A hunt through crystals of space group P6_3mc for a target effective hole mass

Here the goal is an effective hole mass of 0.8 mₑ, to within 0.1 mₑ, and the candidates are 10 crystals of space group P6_3mc. Using LDA in GPAW, we calculate them one at a time. Earlier calculations already give the minimum direct gap of each candidate, as listed below.

| candidate | minimum direct gap (eV) |
|---|---|
| AuCSN | 0.894 |
| Al2SeS | 2.225 |
| KSnP | 0.945 |
| MoSeS | 1.641 |
| Ga2TeSe | 0.302 |
| GaS | 1.569 |
| GaInSeS | 0.789 |
| GaInSe2 | 0.377 |
| ZnHgS2 | 0.393 |
| MgZnSe2 | 1.571 |

Previous results give us a rule of thumb for crystals of space group P6_3mc. When their minimum direct gap is larger, their effective hole mass is mostly larger too, and this guides the choice. First up is AuCSN, and its effective hole mass is 0.5 mₑ. The value lies below the target. A crystal with a larger minimum direct gap should help, so MoSeS (1.641 eV) is next, giving 0.8 mₑ. That settles it: this crystal is the one we were after.